TiSiO4 (P2/c): setting the mean nearest-neighbour distance by pressure

The question is which pressure brings the mean nearest-neighbour distance of TiSiO4 (P2/c) to 1.8178 Å, within 0.0020 Å. Calculations with PBEsol in SIESTA answer it. The available settings are 0, 4, 8 and 16 GPa. No others can be run.

The search starts at 8 GPa. The result is 1.7958 Å. The value so far is too low. It is known that pressure usually brings the atoms closer together. This points to 4 GPa. The run there gave 1.8060 Å. A straight line through the last two runs reaches the target near -0.6 GPa. The nearest available setting is 0 GPa. It gives 1.8173 Å. The value falls inside the tolerance. The search took three runs in all.